Among 14 films that contain strontium, I looked for one with an electron affinity of 1.7 eV to within 0.1 eV. The calculations were done with PBE in VASP, one candidate at a time. The relaxation of the structures was done separately, with PBEsol, before these calculations. From earlier calculations, the band gap of each candidate is already known. Here they are:

| candidate | crystal structure | film | band gap (eV) |
|---|---|---|---|
| Ba3Sr2S5(110) | – | 11 Å, Sr at the surface | 1.65 |
| Sr2Si(010) | Pnma | 10.2 Å | 0.17 |
| SrCaO4(100) | I422 | 4.9 Å | 2.34 |
| Sr2ZnWO6(010) | P2_1/c | 11.2 Å | 2.21 |
| SrCaAl4Si4(11-20) | – | 8 Å, Sr at the surface | 0.27 |
| SrMgS2(001) | – | 10 Å, Sr at the surface | 1.95 |
| SrMg2Bi2(11-20) | P-3m1 | 9.6 Å | 0.69 |
| SrZnTe2(110) | – | 9 Å, Zn at the surface | 0.20 |
| BaSr4O5(010) | Immm | 10.4 Å | 2.33 |
| SrTe(110) | rock salt | 9.4 Å | 1.69 |
| BaSrF4(110) | – | 8 Å, Ba at the surface | 5.34 |
| SrAl2Si2(11-20) | P-3m1 | 4.2 Å | 0.69 |
| Sr2PH(11-20) | P3m1 | 4.4 Å | 1.45 |
| SrF2(111) | fluorite | 13.3 Å | 6.46 |

The choice was guided by earlier results for films that contain strontium, where those with a larger band gap mostly had a smaller electron affinity.

Starting with SrZnTe2(110), the result was 5.5 eV. The value is too high, so the next choice was BaSrF4(110), whose band gap is larger at 5.34 eV. It came out at 0.8 eV. That is too low, so the next candidate has a smaller band gap: SrCaO4(100), with 2.34 eV. It gave 1.7 eV. That matches the target of 1.7 eV within the tolerance, so this is the crystal I was looking for. It took three runs to find it.